The task was to find the biaxial strain in the (001) plane that brought the density of Si3GeO8 (P2/m) to 4.63 g/cm³, within 0.01 g/cm³. Calculations were done with PET-OMat-S in UPET 0.3.1. The available runs covered -1, 0, +1 and +2 % and no other settings.

We started at 0 %, which gave 4.66 g/cm³. The result so far was too high. It is known that stretching a crystal usually lowers its density, so +2 % was chosen next and gave 4.56 g/cm³.

A linear estimate from the last two runs put the target near +0.6 %, so we ran at +1 %, the closest setting available. It gave 4.61 g/cm³. The search ended without a match. 0 % and +1 % were adjacent settings whose results bracketed 4.63 g/cm³, yet both fell outside the tolerance. +1 % came closest with 4.61 g/cm³. Linear interpolation put the target at roughly +0.6 %.